Which of these 14 crystals of space group P-42m has a mean nearest-neighbour distance of 2.588 Å, give or take 0.020 Å? One candidate at a time, r2SCAN calculations in VASP answer that.

For all candidates, the mean atomic mass is known beforehand:

\begin{tabular}{lr}
\hline
candidate & mean atomic mass (u) \\
\hline
Si5Sn2C & 48.7 \\
Cd4Te2SeS & 102.0 \\
MgCd5As4 & 88.6 \\
Cd4TeSe2S & 95.9 \\
ZrHf3O8 & 62.9 \\
Na2CaYCuS4 & 40.8 \\
NaCaYCu2S4 & 45.3 \\
CaCdHg6S8 & 100.8 \\
ZrHf3S8 & 73.6 \\
Si6SnC & 37.4 \\
Mg3Zn3As4 & 56.9 \\
Zn4TeSe2S & 72.4 \\
MgZn2As2P4 & 47.6 \\
ZrHf3Se8 & 104.9 \\
\hline
\end{tabular}

Earlier results for crystals of space group P-42m show that those with a higher mean atomic mass mostly have a larger mean nearest-neighbour distance, which helps guide the choice.

1. Starting with MgZn2As2P4, the result is 2.472 Å.
2. With the last result too low, ZrHf3O8 follows (mean atomic mass 62.9 u, which is higher), and it gives 2.052 Å.
3. Against expectation, ZrHf3O8 lands further from the target, which shows that mean atomic mass isn't the only factor. To bring the value up, ZrHf3Se8 is next, as its mean atomic mass is higher (104.9 u). The result is 2.640 Å.
4. Based on a straight line through the previous two results, a mean atomic mass of about 101.2 u should do it. That makes CaCdHg6S8 (100.8 u) the best choice left, and it gives 2.574 Å.

With 2.574 Å, CaCdHg6S8 is within range of 2.588 Å. In total it took four runs.